Volume per atom of Rb2KNb3O9 (P3m1) as a function of pressure

For Rb2KNb3O9 (P3m1), the pressure is varied until the volume per atom is within 0.04 Å³ of 12.00 Å³. The runs use LDA in the unnamed code. No runs can be made at settings other than 0, 3, 6 and 12 GPa.

A first run at 0 GPa yields 12.76 Å³. So far the result is too high. It is known that pressure lowers the volume per atom. This points to 6 GPa as the next setting, and it gives 12.32 Å³.

The last two runs define a straight line that meets the target at about 10.4 GPa. Running at the nearest available setting, 12 GPa, gives 11.98 Å³. This meets the target within the tolerance. The search ends after three runs.